The question addressed here is what pressure gives Pd3Ir (P-6m2) a density of 15.170 g/cm³, within 0.020 g/cm³. It is answered by a sequence of LDA calculations in Quantum ESPRESSO 7.5. Calculations are available only at the following settings: 0, 2, 4 and 6 GPa.

A first calculation at 0 GPa returns 15.052 g/cm³. So far the result is too low. It is known that pressure raises the density. The search therefore moves to 4 GPa, which yields 15.270 g/cm³. A linear estimate based on the last two results places the target near 2.2 GPa. The closest setting that can be used is 2 GPa, and it yields 15.163 g/cm³. The search concludes after three runs: at 2 GPa the 15.170 g/cm³ target is met, with 15.163 g/cm³.